# Finding the share of Fe replaced by Ni that sets the density of states near the Fermi level of Fe3OsB4 (Pm)

For Fe3OsB4 (Pm), the share of Fe replaced by Ni is adjusted until the density of states near the Fermi level comes to 0.70 states/eV per atom, within 0.02 states/eV per atom. The density of states near the Fermi level is calculated with PBE in GPAW 26.7.0. Runs are available only at 0, 33.3, 66.7 and 100 %.

The search starts at 100 %. The result is 0.37 states/eV per atom.

The starting setting was the most extreme one available. Its value fell short of the target. Settings on the far side do not exist, so the search moved the other way. With 33.3 %, the value is 0.58 states/eV per atom.

The value moved toward the target but fell short. So the next run goes further, to 0 %. It gives 0.71 states/eV per atom.

The target of 0.70 states/eV per atom is reached within the tolerance. The search ends here after three runs.